**Adjusting the biaxial strain in the (001) plane until SiGe5N8 (Pm) has the wanted strain normal to the plane**

I search for the biaxial strain in the (001) plane that gives SiGe5N8 (Pm) a strain normal to the plane of -2.2 %, within 0.3 %. The runs use CHGNet 0.3.0 in the chgnet package. Keep in mind that the setup allows -2.4, -1.2, +1.2 and +2.4 % and nothing else.

I start at -1.2 % and get 1.5 %.
The value so far is too high. Since a crystal that is stretched in a plane usually gets thinner across it, I move to +1.2 %, which gives -1.4 %.
The linear estimate from the last two runs puts the target at about +1.9 %. At +2.4 %, the closest setting I can use, the value is -2.8 %.
Although -2.2 % falls between the results for the neighbouring settings +1.2 % and +2.4 %, neither of them comes within the tolerance, so the search ends without a match. Of the two, +2.4 % comes closest with -2.8 %, and interpolating linearly between them puts the target near +1.9 %.